We have 9 crystals of three elements and want one whose maximum zone-centre phonon frequency without LO shift is 532 cm⁻¹, give or take 10 cm⁻¹. The maximum zone-centre phonon frequency without LO shift is calculated with GPAW at the PBE level, one crystal at a time.

Before we begin, it helps to look at the bulk modulus of each candidate, known from earlier calculations.

```
candidate  structure  bulk modulus (GPa)
AlNi2Mo      Heusler              198.41
RbLaCl4         R-3m               21.28
LiPd2Sn      Heusler              108.27
Na3Li3Bi2       P3m1               19.19
Al2CoPt      Heusler              174.74
ScInN2          P3m1              131.00
CdSnN2         P-4m2              112.95
GaInAs2         P3m1               54.25
YInAg           I4mm               61.66
```

We can use earlier results for crystals of three elements here: those with a higher bulk modulus mostly have a higher maximum zone-centre phonon frequency without LO shift, so this guides the choice. First, RbLaCl4: the calculation gives 234 cm⁻¹. We are below the target, so we go to ScInN2, whose bulk modulus is higher at 131.00 GPa. This gives 551 cm⁻¹. If we draw a straight line through the last two results, the target falls at a bulk modulus of roughly 124.42 GPa. The closest remaining candidate is CdSnN2 (112.95 GPa), which gives 539 cm⁻¹. We have found it: CdSnN2 gives 539 cm⁻¹ after three runs.